Which of 11 crystals of space group Imm2 that contain antimony has a Young's modulus of 20.02 GPa, within 2.00 GPa? The Young's modulus is calculated with SevenNet-0 in SevenNet, one candidate at a time.

Previous calculations supply the mean nearest-neighbour distance for all candidates. They are collected in the following table.

```
candidate	mean nearest-neighbour distance (Å)
In3Sb2P	2.690
AlGa3InSb5	2.717
AlGaAuSb3	2.690
AlGaTlSb3	2.738
AlIn2SbAs2	2.631
Ga2InSb3	2.726
Al4BSbAs4	2.337
Al2B3Sb5	2.368
Ba2Sr2BiSb	3.470
GaIn4Sb4As	2.745
In5Sb2As3	2.717
```

Earlier results hold a useful trend for crystals of space group Imm2 that contain antimony. Their Young's moduli mostly fall as their mean nearest-neighbour distances rise, so a larger mean nearest-neighbour distance points to a lower Young's modulus, and this guides the choice. For the first candidate, AlGaTlSb3, the result is 35.72 GPa. The value exceeds the target. A crystal with a larger mean nearest-neighbour distance is next, GaIn4Sb4As with 2.745 Å, and it gives 35.31 GPa. Too high, so we move to a larger mean nearest-neighbour distance. For Ba2Sr2BiSb, with 3.470 Å, the result is 21.31 GPa. Its value matches the target of 20.02 GPa within the tolerance, so this is the crystal we were looking for.